**Selecting from crystals that contain lead by Debye temperature**

This section identifies which of 9 crystals that contain lead has a Debye temperature of 193 K, within 10 K. We calculated candidates one by one with MACE-MPA-0 in MACE.

The known mean atomic mass of every candidate is listed below.

```
candidate	mean atomic mass (u)
LaTiPb (P6_3/mmc)	131
Sr2TiPbO6 (P4/mmm)	53
Pb4SeS3 (Pm-3m)	125
Ba2ZrPbO6 (Fm-3m)	67
Si3Ge2PbN8 (Pm)	39
Li4ZnRh2Pb (R3m)	63
CdPb3S4 (Pm-3m)	108
PtPb (NiAs type)	201
Pb4TeS3 (Pm-3m)	132
```

Among crystals that contain lead, a higher mean atomic mass mostly goes with a lower Debye temperature, according to earlier results. This trend guided the search. The first candidate is LaTiPb. Its Debye temperature is 207 K. The result exceeds the target. Pb4TeS3, with its higher mean atomic mass of 132 u, gives 187 K. With 187 K, Pb4TeS3 meets the target. This took two runs.